I search 11 single layers for a minimum direct gap of 0.37 eV, within 0.05 eV, calculating each candidate in turn with rVV10 in the unnamed code. I list below the known mean nearest-neighbour distance of the candidates, as obtained in earlier calculations.

| candidate | mean nearest-neighbour distance (Å) |
|---|---|
| InSbS | 2.6653 |
| SnAs2Te2Se2 | 2.8435 |
| Ga2Bi2As3Br3 | 2.5862 |
| Pt2Sn3S10 | 2.5082 |
| Al2Bi2As3Br3 | 2.5342 |
| Ge4NClF4 | 1.9991 |
| In2Bi2As3Br3 | 2.7650 |
| Sb2Se3 | 2.7507 |
| SnS2 | 2.6189 |
| SnBiSbTe4 | 3.1306 |
| GeSnSb4Te8 | 3.0218 |

The choice follows what earlier results show for single layers, namely that the minimum direct gap tends to fall as the mean nearest-neighbour distance rises. The search begins with Pt2Sn3S10. Its minimum direct gap is 1.52 eV. That is too high, so I take a crystal with a larger mean nearest-neighbour distance next: SnAs2Te2Se2, whose mean nearest-neighbour distance is 2.8435 Å. It gives 0.49 eV. Above the target. A crystal with a larger mean nearest-neighbour distance comes next, GeSnSb4Te8 with 3.0218 Å, giving 0.40 eV. That matches the target of 0.37 eV within the tolerance, and I stop after three runs.